Biaxial strain in the (111) plane and the strain normal to the plane of CaS (rock salt)

This section determines the biaxial strain in the (111) plane at which CaS (rock salt) has a strain normal to the plane of 0.7 %, within 0.1 %, using PET-OMat-S in UPET. Calculations can only be run at -1.6, -0.8, +0.8 and +1.6 %.

The search begins at −1.6 %, which gives 1.1 %.

So far the value is too high. Since a crystal that is stretched in a plane usually gets thinner across it, the next setting lies on the side that corrects this, and −0.8 % gives 0.5 %. Although 0.7 % lies between the results for −1.6 % and −0.8 %, two neighbouring settings, neither is within the tolerance, and the search stops without a match. The nearer is −0.8 %, giving 0.5 %. Linear interpolation between them reaches the target at about −1.07 %.